Finding the biaxial strain in the (110) plane that gives Si (diamond) a chosen in-plane stress

The task is to find the biaxial strain in the (110) plane at which Si (diamond) has an in-plane stress of -2.702 GPa, within 0.300 GPa. The calculations use SevenNet-l3i5 in SevenNet. The available settings are limited to -1.6, -0.8, +0.8 and +1.6 %.

The first run is at +1.6 % and gives 2.808 GPa.

So far the value is too high. It is known that more stretching needs more tensile stress. This points to -0.8 % as the next setting. The result is -1.442 GPa.

By a straight line through the last two results, the target lies at about -1.51 %. The nearest setting available is -1.6 %. There the result is -2.903 GPa.

This meets the target of -2.702 GPa. The search took three runs.

The runs, in the order in which they were made, are as follows.

```
strain (%)  in-plane stress (GPa)
1.6                         2.808
-0.8                       -1.442
-1.6                       -2.903
```